Target: a Young's modulus of 212 GPa ± 2 GPa for NbAs (I4_1md), by adjusting the pressure. Calculations: PET-OMAD-S, UPET. Only the settings 0, 2.5, 5 and 10 GPa are available for runs.

At 0 GPa, the calculation gives 195 GPa.

5 GPa is tried next and gives 211 GPa. It was the only direction left, because the first run used an extreme setting and its value was too low.

That is close enough to the target of 212 GPa, and no further runs are needed.